Exercise: at which biaxial strain in the (0001) plane does the density of AgAu3O2 (R-3m) reach 11.803 g/cm³, within 0.008 g/cm³? We answer this with calculations using PBEsol in the unnamed code. Only the following settings can be computed: -1.5, -0.75, 0, +0.75 and +1.5 %.

First, a run at +1.5 %. This gives 11.648 g/cm³. We have a value that is too low. It is known that stretching a crystal usually lowers its density. This points to +0.75 % as the next setting. That run gives 11.681 g/cm³. A linear estimate from the last two runs gives about -2.02 %. The nearest available setting is -1.5 %. There we get 11.806 g/cm³. This value is close enough to the target of 11.803 g/cm³. The search stops here.